Calculations with PBE in VASP 6.6.1 were performed for one candidate at a time, in order to identify among 14 crystals of space group I-4 one whose minimum direct gap is 1.3 eV, within 0.1 eV. The candidates are listed below together with their formation energy, as determined in earlier calculations.

| candidate | formation energy (eV/atom) |
|---|---|
| Ga2CdSe4 | -0.62 |
| ZnIn2S4 | -0.63 |
| Ti5SiN8 | -1.18 |
| Al5AsN4 | -1.01 |
| AlGaCu2S4 | -0.70 |
| SrCaTiSnO6 | -2.67 |
| Mg4NbInO8 | -2.41 |
| ZrTiSn2O8 | -2.33 |
| LaTaSi2O8 | -2.82 |
| Zn4SiGeO8 | -1.78 |
| Ti2VAlO8 | -2.67 |
| ScTaSi2O8 | -2.87 |
| ZrHfGe2O8 | -2.58 |
| YTaSi2O8 | -2.90 |

Among crystals of space group I-4, a higher formation energy has been found in earlier results to go mostly with a smaller minimum direct gap, and the choice of candidates was guided accordingly.

1. A value of 3.2 eV was obtained for the first candidate, LaTaSi2O8.
2. A crystal with a higher formation energy was needed after this high value, and Al5AsN4, at -1.01 eV/atom, was calculated, giving 1.9 eV.
3. The target having been exceeded, Ga2CdSe4 was chosen for its higher formation energy of -0.62 eV/atom. Its calculation gave 1.3 eV.

This crystal is thus the one that was looked for, and no further candidates were calculated.